### A search over pressure for a target lattice parameter a of AlB3N4 (Imm2)

At which pressure does AlB3N4 (Imm2) have a lattice parameter a of 2.6381 Å, within 0.0009 Å? We answer this question with PBE+D3(BJ) calculations in VASP. We can only run the calculations at 0, 1.5, 3 and 4.5 GPa.

The first run, at 0 GPa, gives 2.6401 Å. So far the result is too high. We know that pressure usually shortens the lattice parameters. This points to 3 GPa, which yields 2.6311 Å.

The target lies between the results at 0 GPa and 3 GPa, so we run next at 1.5 GPa, between the two. This gives 2.6354 Å. The search ends here without a setting that works. Between 0 GPa and 1.5 GPa the result crosses 2.6381 Å, but both values fall outside the tolerance. Of the two, 0 GPa comes closest with 2.6401 Å. A straight line between them hits the target at roughly 0.6 GPa.